The search covered 9 crystals that contain indium, and the aim was a formation energy of -2.044 eV/atom, within 0.070 eV/atom. The formation energy was obtained for each candidate in turn with SevenNet-l3i5 in SevenNet. For each candidate, the volume per atom was available from previous calculations, as the table shows.

```
candidate      structure  volume per atom (Å³)
AlGaInP3          C222_1                  22.7
In3AuP2Te2         P-4m2                  30.3
AlGa2InO6             Pm                  11.5
AlGaIn2N4            R3m                  13.6
In3Sb2As              Cc                  34.2
YInN2               R-3m                  13.8
Al2GaInSb2As2         C2                  28.2
Al2Ga2InSb5           C2                  31.2
ZnAlInO4            Imma                  11.5
```

Earlier results for crystals that contain indium had shown that those with a larger volume per atom mostly had a higher formation energy, and this guided the choice.

The first crystal calculated was AlGaIn2N4. Its formation energy came out at -0.356 eV/atom. The result exceeded the target, and a candidate with a smaller volume per atom was chosen, AlGa2InO6 at 11.5 Å³. This gave -1.997 eV/atom. The crystal examined last was accordingly the one being looked for.